## Control of the mean nearest-neighbour distance of Sr2TiPbO6 (P4mm) through the shear strain between [110] and [001]

The question here is at which shear strain between [110] and [001] the mean nearest-neighbour distance of Sr2TiPbO6 (P4mm) reaches 2.0935 Å, within 0.0005 Å. I answered it with PBE calculations in Quantum ESPRESSO 7.5. Only a fixed set of settings could be run, namely 0, +1.5, +3 and +4.5 %.

The first run, at 0 %, gave 2.1028 Å.

At the extreme setting used first, the result came out too high. This left settings on one side only, and the following run, at +1.5 %, gave 2.0995 Å.

From a straight line through the previous two runs, I estimated about +4.2 %. The nearest setting available was +4.5 %, where the value came out as 2.0932 Å.

This is within the tolerance, so the search ended there after three runs.